## Screening crystals that contain gallium for a target band gap

Calculations with HSE03 in the unnamed plane-wave code were run on one candidate at a time to find which of 9 crystals that contain gallium had a band gap of 6.06 eV, within 0.20 eV. Structural relaxation had been done earlier with PBE, and those structures were used as input.

The table below gives the known mean atomic mass of each candidate.

```
candidate            mean atomic mass (u)
Ga2S3 (R-3)                            47
YAl3Ga2N6 (P3m1)                       33
AlGa2AsP2 (P3m1)                       51
ScAl3Ga2N6 (P3m1)                      29
GaAs (zinc blende)                     72
ScGaInAs3 (I4mm)                       76
Sc2AlGaO6 (R3)                         28
Ti2GaCuSe6 (P4/mmm)                    70
GaPO4 (P3_121)                         27
```

Earlier results for crystals that contain gallium showed that those with a higher mean atomic mass mostly had a smaller band gap. This guided the choice of candidates.

1. YAl3Ga2N6 was calculated first and gave 3.21 eV.
2. The result was below the target, so the next candidate had a lower mean atomic mass. This was GaPO4 (27 u), which gave 6.05 eV.

This crystal met the tolerance, and the search ended with it. In total, two runs were made.